The question was which of 10 films with (11-20) faces had a surface energy of 1.2 J/m², within 0.1 J/m². The surface energy was calculated for one candidate at a time with PET-OMat-S in UPET.

Before the search, the mean nearest-neighbour distance of every candidate was available from earlier work, and these values were tabulated as follows.

| candidate | crystal structure | film | mean nearest-neighbour distance (Å) |
|---|---|---|---|
| PtTeS(11-20) | P3m1 | 5.8 Å | 2.451 |
| CdPbTe2(11-20) | R-3m | 6.7 Å | 2.937 |
| Be2GaCo4Ge(11-20) | R-3m | 3.8 Å | 2.306 |
| GaInSbP(11-20) | R3m | 8.6 Å | 2.531 |
| Ga2AsN(11-20) | P3m1 | 5.4 Å | 2.052 |
| TaNbC2(11-20) | P-6m2 | 7.4 Å | 2.079 |
| Pb2SeS(11-20) | R-3m | 8.5 Å | 2.796 |
| AlInP2(11-20) | R3m | 8.0 Å | 2.405 |
| CoNiSi2Ge2(11-20) | R-3m | 7.7 Å | 2.353 |
| Al2In3As2P3(11-20) | R3m | 6.2 Å | 2.479 |

For films with (11-20) faces, a larger mean nearest-neighbour distance had mostly coincided with a lower surface energy in earlier results, so candidates were selected with this in mind.

For the first candidate, Pb2SeS(11-20), the calculation gave a surface energy of 0.2 J/m². To bring the value up, the search moved to a smaller mean nearest-neighbour distance: AlInP2(11-20), with 2.405 Å, gave 0.7 J/m². The result was too low. A candidate with a smaller mean nearest-neighbour distance was therefore chosen, Be2GaCo4Ge(11-20) at 2.306 Å, and it gave 1.9 J/m². A linear estimate from the last two results put the target near a mean nearest-neighbour distance of 2.364 Å. The closest remaining candidate was CoNiSi2Ge2(11-20) (2.353 Å), which gave 1.2 J/m². The search was complete when CoNiSi2Ge2(11-20) gave 1.2 J/m², meeting the target of 1.2 J/m² after four runs.